The task is to find, among 11 gold-doped crystals, one whose change in volume per atom is 1.21 % within 0.06 %. Calculations use EAM in LAMMPS, one crystal at a time. For each candidate, the distance to the site's neighbours from earlier calculations is as follows.

| candidate | crystal structure | defect | mean distance to neighbours (Å) |
|---|---|---|---|
| Fe3Ni13 | P-6m2 | Au-doped, cell of 48 atoms | 2.5520 |
| NiPt | P4/mmm | Au-doped, cell of 32 atoms | 2.6374 |
| Fe7Ni | Im-3m | Au-doped, cell of 32 atoms | 2.5241 |
| FeNi6Pt | Fm-3m | Au-doped, cell of 32 atoms | 2.5305 |
| PdPt | R-3m | Au-doped, cell of 32 atoms | 2.7692 |
| FeNiPt2 | P4/mmm | Au-doped, cell of 32 atoms | 2.6895 |
| Fe | fcc | Au-doped, cell of 27 atoms | 2.6035 |
| Al6Ag | R-3 | Au-doped, cell of 28 atoms | 2.8604 |
| Ni | fcc | Au-doped, cell of 27 atoms | 2.5371 |
| Ta | bcc | Au-doped, cell of 32 atoms | 2.8913 |
| Cu4Pd | C2/m | Au-doped, cell of 30 atoms | 2.6210 |

Guide for gold-doped crystals, from earlier results: a larger distance to the site's neighbours mostly comes with a smaller change in volume per atom.

Au-doped Al6Ag is run first and yields 0.17 %.

Below the target. A smaller distance to the site's neighbours is tried with Au-doped Fe (2.6035 Å), which gives 0.92 %.

The result falls short, so the search moves to a smaller distance to the site's neighbours: Au-doped Ni (2.5371 Å) yields 1.89 %.

Joining the last two results by a straight line points to a distance to the site's neighbours of about 2.5836 Å. Among the rest, Au-doped Fe3Ni13, at 2.5520 Å, is closest. Its result is 1.00 %.

No match found. The expected distance to the site's neighbours runs from 2.5371 Å to 2.5520 Å, based on the results so far and the search rule. No untried candidate lies in this interval. The nearest result was that of Au-doped Fe3Ni13, at 1.00 %.